The aim of this search is to find which of 10 crystals of space group Fm-3m has a shear modulus of 34 GPa, within 3 GPa. The shear modulus is calculated with PBE in VASP for one candidate at a time.

Earlier calculations provide the volume per atom of each candidate, and the table below summarises them.

```
candidate   volume per atom (Å³)
Sr2TiSnO6                   13.1
Fe3Si                       11.0
Rb2CdHgF6                   19.0
Li6MnCl8                    18.5
ZrNiF6                      16.4
Cs2NaLaCl6                  34.6
Rb2SnBr6                    37.0
K2MgZnF6                    13.7
Sr2MgMoO6                   12.7
Ba2ZrNbO6                   14.5
```

For crystals of space group Fm-3m, it is known from earlier results that the volume per atom and the shear modulus mostly move in opposite directions: those with a larger volume per atom tend to have a lower shear modulus. This served as a guide in choosing.

The first candidate is Fe3Si, and its shear modulus comes out as 95 GPa.

This is too high, so a crystal with a larger volume per atom is tried next: Rb2CdHgF6, whose volume per atom is 19.0 Å³. It gives 17 GPa.

A straight line through the last two results puts the target at a volume per atom of about 17.3 Å³. Of the remaining candidates, ZrNiF6 comes nearest, with 16.4 Å³, and it gives 35 GPa.

This value meets the target within the tolerance, so this crystal is the one being looked for.